Control of mean nearest-neighbour distance in SrPbBr4 (P4/nmm) by pressure

Using Quantum ESPRESSO 7.5 at the rev-vdW-DF2 level, we search for the pressure at which SrPbBr4 (P4/nmm) attains a mean nearest-neighbour distance of 2.96 Å, to within 0.01 Å. Runs are available exclusively at 0, 2, 4 and 8 GPa, and no intermediate settings were examined.

A first run is performed at 0 GPa and gives 3.00 Å.

The present value is too high. Because pressure usually brings the atoms closer together, the appropriate next setting is 4 GPa, and this yields 2.98 Å.

From a linear estimate through the last two points, the target should lie at roughly 8.0 GPa. At 8 GPa, the closest available setting, we obtain 2.96 Å.

The result agrees with 2.96 Å to within the tolerance, so the search ends here, after three runs in total.

The runs described above are listed below in the order in which they were carried out.

| pressure (GPa) | mean nearest-neighbour distance (Å) |
|---|---|
| 0 | 3.00 |
| 4 | 2.98 |
| 8 | 2.96 |